Screening crystals that contain palladium for a chosen elastic constant C11

Which of 11 crystals that contain palladium has an elastic constant C11 of 128.56 GPa, within 5.00 GPa? The elastic constant C11 is computed one candidate at a time with PET-MAD-S 1.6 in UPET.

Each candidate's volume per atom, from earlier calculations:

\begin{tabular}{lrr}
\hline
candidate & structure & volume per atom (Å³) \\
\hline
YCdPd & half-Heusler & 24.38 \\
AuPd2SnSb & P3m1 & 19.90 \\
MgV3Cu3Pd & P4mm & 13.55 \\
YPdGe & half-Heusler & 21.78 \\
Cu3Au2PdSn6 & R3 & 20.36 \\
InPd2Sb & P-6m2 & 20.25 \\
CuAgPdSb & F-43m & 16.87 \\
Ga2Pd & I4/mcm & 16.14 \\
AlPd2Ir2As & P4mm & 15.61 \\
PdSnBr6 & R-3 & 28.50 \\
LuPdGe & P6\_3mc & 18.57 \\
\hline
\end{tabular}

The choice uses a trend from earlier results for crystals that contain palladium: where the volume per atom is larger, the elastic constant C11 is mostly lower.

1. First up: CuAgPdSb, giving 77.31 GPa.
2. Too low. A smaller volume per atom should help, so the next candidate is MgV3Cu3Pd, with a volume per atom of 13.55 Å³. It gives 162.25 GPa.
3. Joining the last two results by a straight line, the target falls at a volume per atom of about 14.87 Å³. Next is AlPd2Ir2As, at 15.61 Å³: 230.97 GPa.
4. That went against the rule of thumb: AlPd2Ir2As is further from the target, so more than the volume per atom matters. Since the value is too high, the next candidate is Ga2Pd, whose volume per atom is larger (16.14 Å³). Result: 130.82 GPa.

It matches 128.56 GPa, which ends the search after four runs.